Finding the share of Al replaced by Si at which AlRu (CsCl type) reaches a target bulk modulus

To find the share of Al replaced by Si that gives AlRu (CsCl type) a bulk modulus of 275.62 GPa (within 3.00 GPa), I ran a series of PBEsol calculations in Quantum ESPRESSO. Of all the settings one might want, only 0, 25, 75 and 100 % can actually be computed.

Starting at 0 %, the calculation gives 220.13 GPa.

At an end of the range, the first value was too low. There is nothing further out to try, so the search steps inward to 75 %, where the value is 265.99 GPa.

A linear estimate based on the last two runs suggests 91 %. The closest setting is 100 %, and the calculation there gives 276.09 GPa.

That is within tolerance of the target, so the search stops here.

Here are all the runs described above, in the order they were made:

```
share replaced (%)  bulk modulus (GPa)
0                               220.13
75                              265.99
100                             276.09
```